I sought the share of Si replaced by C at which the Debye temperature of Si (diamond) comes to 1254.3 K with a tolerance of 70.0 K, running LDA calculations in SIESTA at several settings. Calculations are available only at the following settings: 0, 62.5, 75 and 100 %.

I started the search at 75 %, where the value comes out as 1475.9 K. As the value is too high and its dependence on the setting is not yet known, I made a second run at 100 %. It gives 2246.8 K. From the last two runs, a linear estimate puts the target at roughly 68 %. At 62.5 %, the nearest available setting, the result is 1301.3 K. With this result inside the tolerance, no further runs are needed. The search took three runs.